**Reaching a target electron affinity in PbO (Pbcm) by adjusting the number of layers**

The question is at which number of layers the electron affinity of PbO (Pbcm) reaches 1.856 eV, within 0.030 eV. Calculations with PBE+D3(BJ) in SIESTA 5.4.2 are used to answer it. No settings other than 1, 2, 3 and 4 layers can be run.

A first run at 3 layers gives 2.329 eV.

The value so far exceeds the target. To find the direction, a second run is made at 1 layer, which gives 1.842 eV.

This meets the target of 1.856 eV within the tolerance. Two runs were needed in total.